Suppose we need TaNbC (P-3m1) with a density of 11.540 g/cm³, within 0.020 g/cm³. Which biaxial strain in the (11-20) plane achieves this? Calculations with LDA in SIESTA will tell. Calculations are available only at the following settings: -1.5, -0.75, 0, +0.75 and +1.5 %.

To start, we try −0.75 %, which gives 11.883 g/cm³. Physics tells us that stretching a crystal usually lowers its density. With the current value too high, the search moves to +0.75 %, which gives 11.655 g/cm³. Next, a straight line through the two latest points suggests about +1.51 %. The nearest available choice, +1.5 %, yields 11.534 g/cm³. This is within the tolerance, so the search ends.